### Finding the biaxial strain in the (10-10) plane at which AlGaCu2O4 (P-3m1) reaches a target density

The question: at which biaxial strain in the (10-10) plane does the density of AlGaCu2O4 (P-3m1) reach 5.79 g/cm³, within 0.01 g/cm³? We answer it with LDA+U calculations in SIESTA 5.4.2. The setting is limited to a fixed set. It can take 0, +1.2, +2.4 and +3.6 %, and nothing in between.

The search begins at 0 %, where the value is 5.89 g/cm³. The value so far is too high. Since stretching a crystal usually lowers its density, the next setting is +1.2 %. It gives 5.79 g/cm³. This is within the tolerance. The search ends after two runs.